**Finding the pressure that gives Al (P6_3/mmc) a chosen lattice parameter a**

The question here is at which pressure the lattice parameter a of Al (P6_3/mmc) reaches 2.852 Å, to within 0.003 Å. We answer it with optB88-vdW calculations in CP2K. Only a fixed set of settings is available for the runs, namely 0, 1.5, 3 and 6 GPa.

Our first calculation is at 3 GPa. The result is 2.814 Å.

The result so far is too low. Since pressure usually shortens the lattice parameters, the next setting should lie on the side that corrects this, so we ran 0 GPa, which gave 2.851 Å. The value is within the tolerance, which completes the search after two runs.